Which of the crystals that contain barium has the effective hole mass we want?

Our task is to find, among 14 crystals that contain barium, a crystal whose effective hole mass is 3.0 mₑ, within 0.1 mₑ. We use PBEsol in Quantum ESPRESSO 7.5 and calculate one candidate after another.

From earlier calculations we already know the band gap of each candidate. Here they are:

```
candidate,structure,band gap (eV)
Ba2Hf7Se16,R-3,1.11
BaTiSO2,P4/mmm,0.52
BaPO3,P2_1/c,5.18
BaCdAsF,P4/nmm,0.89
BaW2PbO8,I-4,3.63
Ba2ZrSnO6,Fm-3m,4.10
BaCaLi2H6,Fm-3m,1.66
BaSrHgP2,Cmc2_1,0.40
Ba4Se3O,Pm-3m,1.30
BaMgTi2O6,R3m,2.55
Ba2SrAl3Si3H3,R3,0.56
BaSrCdP2,Cmc2_1,0.88
Ba2ZnB2O6,R-3m,3.69
BaAu2O2,I4_1/amd,1.48
```

For crystals that contain barium, a larger band gap mostly goes with a larger effective hole mass, as earlier results show. That helps us decide which candidate to try. We begin with Ba2Hf7Se16, and the result is 1.0 mₑ. Too low. So we look for a larger band gap and choose Ba2ZrSnO6, at 4.10 eV. Its result is 1.2 mₑ. Since the result is too low, the next candidate should have a larger band gap. We take BaPO3 (5.18 eV) and get 3.1 mₑ. This crystal meets the target of 3.0 mₑ, so no more candidates need to be checked. In total the search took three runs.